The question is which of 15 sheets that contain sulfur has a minimum direct gap of 1.73 eV, within 0.04 eV. The minimum direct gap was calculated for one candidate at a time, with rev-vdW-DF2 in VASP 6.6.1.

The mean nearest-neighbour distance of each candidate is known from earlier calculations and is listed below.

```
candidate                          form  mean nearest-neighbour distance (Å)
Sn3Se4S2                       2 layers                                2.655
SnBiSbS4            parallel, S over Sb                                2.784
W2SnSe2S4                      2 layers                                2.470
ZrHfS4                         2 layers                                2.546
ZrS3                           2 layers                                2.349
ZrSeS                      single layer                                2.607
HfS2                           4 layers                                2.563
Mo2Te3S                    single layer                                2.569
W2MoSe2S4                  single layer                                2.437
BiSb3Te3S3                 single layer                                2.842
HfSn2Se5S                  single layer                                2.661
Pb4SeS3                    single layer                                2.799
Bi2S3       parallel, S over a deeper S                                2.791
CdSnP2S6                       2 layers                                2.199
Bi2Sb2Te5S                 single layer                                2.989
```

Earlier results for sheets that contain sulfur show that those with a larger mean nearest-neighbour distance mostly have a smaller minimum direct gap, and this is used to guide the choice of candidates.

For the first candidate, Sn3Se4S2, the minimum direct gap comes out as 0.69 eV. Too low, so CdSnP2S6 was next, as its mean nearest-neighbour distance of 2.199 Å is smaller. The result was 1.72 eV. That matches the target of 1.73 eV, so this crystal is the one looked for.